The aim is to determine the pressure at which the lattice parameter b of Si3Ge (Pmm2) reaches 11.5443 Å to within 0.0080 Å. The question is addressed through calculations with PBEsol in GPAW. Runs were possible at 0, 1, 2, 3 and 4 GPa only, and the discussion below is confined to these settings.

The first calculation, at 0 GPa, gives 11.6724 Å.

At 1 GPa, the calculation gives 11.6296 Å. This setting was selected because the preceding value was too high and because pressure usually shortens the lattice parameters.

Drawing a straight line through the two most recent results, the target would be met at approximately 3.0 GPa. The calculation is therefore made at 3 GPa, the nearest available setting, and gives 11.5499 Å.

The deviation from the target is within the tolerance. The search is accordingly complete after three runs.